A minimum direct gap of 1.3 eV, within 0.1 eV, is wanted from one of 13 crystals of space group R3m. Calculations with r2SCAN in GPAW test the candidates one after another. Before these calculations, each structure was relaxed with PBEsol. We already have the mean atomic mass for all candidates. The table lists it.

```
candidate,mean atomic mass (u)
CuSeCN,42.13
Cd2TeSe,107.85
AlInO3,37.96
Zn2SeS,60.45
SiGeSn2,84.53
Al2AsP,39.96
Hf2GeN4,69.38
Cs2TeI3Cl3,97.83
Zr2AuRhSn2,119.96
CuCNO,26.39
LiAlO2,16.48
Si2GeN4,26.40
ZnHgSeS,94.25
```

In crystals of space group R3m, a higher mean atomic mass tends to come with a smaller minimum direct gap. Earlier results show this, and it steers the next pick.

Cs2TeI3Cl3 is tried first. Its minimum direct gap is 2.4 eV. The value is too high. Next comes Zr2AuRhSn2, whose mean atomic mass is higher, at 119.96 u. It gives 1.3 eV. So this crystal is the one. The search took two runs.